### Tuning the uniaxial stress of Sr2TaFeO6 (P4/mmm) by strain along [100] under uniaxial stress

At which strain along [100] under uniaxial stress does Sr2TaFeO6 (P4/mmm) have a uniaxial stress of −2.0 GPa, within 0.4 GPa? We answer this question with SevenNet-0 calculations in SevenNet. Only the settings -1.6, -0.8, +0.8 and +1.6 % are open to us for calculations.

The first run, at +0.8 %, gives 2.1 GPa. So far the result is too high. We know that more stretching needs more tensile stress. This points to −1.6 %, which yields −4.6 GPa. From a linear estimate based on the last two runs, we expect the target near −0.67 %. We run at −0.8 %, the closest available setting, and obtain −2.2 GPa. At −0.8 % we obtain −2.2 GPa, which matches the target of −2.0 GPa within the tolerance, after three runs in total.